The pressure at which the lattice parameter a of GeSnN2 (R-3m) reaches 3.238 Å within 0.002 Å is sought. It is determined by LDA calculations with the unnamed plane-wave code. Only 0, 2.5, 5 and 7.5 GPa are supported as settings for new runs.

The calculation at 0 GPa yields 3.265 Å. It is known that pressure usually shortens the lattice parameters. With the current value too high, 2.5 GPa was therefore chosen next, and 3.251 Å was obtained.

Linear estimation from the last two runs gives about 4.8 GPa. The run is made at 5 GPa, the closest available, with the result 3.239 Å. This is within the tolerance, and the search ends.